Here the task is to tune the pressure until the lattice parameter a of Mo (bcc) is 3.1025 Å, within 0.0010 Å. The runs are done with PBEsol in VASP 6.6.1. The settings you can choose from are 0, 2, 4, 6 and 8 GPa, and nothing in between can be run.

We start at 2 GPa and get 3.1232 Å.

The current value is too high. We know that pressure usually shortens the lattice parameters. That points to 6 GPa as the next setting, and it gives 3.1092 Å.

From a straight line through the last two points, the target should lie near 7.9 GPa. The closest setting we can use is 8 GPa, and there the result is 3.1026 Å.

This lies within the tolerance of the target, so no further runs are needed.